Aim: find the biaxial strain in the (001) plane at which MgTe (rock salt) has a volume per atom of 24.90 Å³, within 0.03 Å³. Calculations with PET-OMAD-S+D3(BJ) in UPET. Available settings for the runs: 0, +0.5, +1 and +1.5 %. No other values can be run.

The first calculation, at +1.5 %, yields 25.10 Å³. Value too high at this point. Because stretching a crystal usually gives it more volume, the correction points toward +0.5 %. Run at +0.5 %: 24.69 Å³. Straight-line estimate: +1.01 %. Next run at the nearest available setting, +1 %. Result 24.89 Å³. The target was 24.90 Å³, and this result is within tolerance. Done.